Question: at which strain along [001] under uniaxial stress does the volume per atom of RuSnPb2O6 (I4/m) reach 12.83 Å³, within 0.01 Å³? Calculations with PBEsol in Quantum ESPRESSO are used to answer it. Only the following settings can be checked: -1.6, -0.8, 0, +0.8 and +1.6 %.

First, at 0 %: 12.87 Å³. So far the value is too high, and stretching a crystal usually gives it more volume. On that basis -1.6 % is next. Outcome: 12.80 Å³. From the last two points, a linear estimate places the target at about -0.91 %. The run at -0.8 %, the closest setting, returns 12.83 Å³. Since this is within tolerance, the search ends after three runs.